Runs with r2SCAN+D3(BJ) in VASP are used to find the biaxial strain in the (11-20) plane at which GaB5N6 (P-62m) reaches a volume per atom of 9.32 Å³. A deviation of up to 0.02 Å³ is accepted. Calculations can be done for -2.4, -1.6, -0.8 and 0 % and for no other setting.

We start at 0 %. The result is 9.56 Å³. The value so far is too high. We know that stretching a crystal usually gives it more volume. This points to -0.8 % as the next setting. It gives 9.43 Å³.

A straight line through the last two runs reaches the target at about -1.48 %. The nearest available setting is -1.6 %. It gives 9.31 Å³. The result lies within the tolerance. No further runs are needed.